### Finding the share of Hg replaced by Mg that gives CdHg3SeS3 (Amm2) a target lattice parameter c

Task: find the share of Hg replaced by Mg at which the lattice parameter c of CdHg3SeS3 (Amm2) reaches 11.52 Å, within 0.02 Å. Each run calculates the lattice parameter c with r2SCAN in VASP. Only the settings 0, 33.3, 66.7 and 100 % are available for runs.

Starting at 0 %, the result is 11.97 Å.

Result of the first run, at the edge of the range: too high. The search therefore moves to the only side left and runs 66.7 %, obtaining 11.59 Å.

The direction was right but the step too short. Going further, to 100 %, gives 11.52 Å.

This is within the tolerance, so the search ends.